**Finding the pressure that gives CuGe4Te2Se3 (I4mm) a chosen change in volume per atom**

Using PET-OMat-S in UPET, we look for the pressure that brings the change in volume per atom of CuGe4Te2Se3 (I4mm) to −2.9 %, within 0.4 %. Calculations are available at 1, 2, 3 and 4 GPa and at no other settings.

The first run, at 2 GPa, gives −4.2 %.

The result lies too low. One point alone does not show the trend, so we add a run at 4 GPa, which yields −7.4 %.

If we draw a straight line through the last two results, it meets the target at roughly 1.2 GPa. We use the closest setting, 1 GPa, and obtain −2.2 %.

Here the search stops without success. The results for the neighbouring settings 1 GPa and 2 GPa fall on opposite sides of −2.9 %, and both miss the tolerance. The closer one is 1 GPa, at −2.2 %. A straight-line estimate between them gives about 1.3 GPa.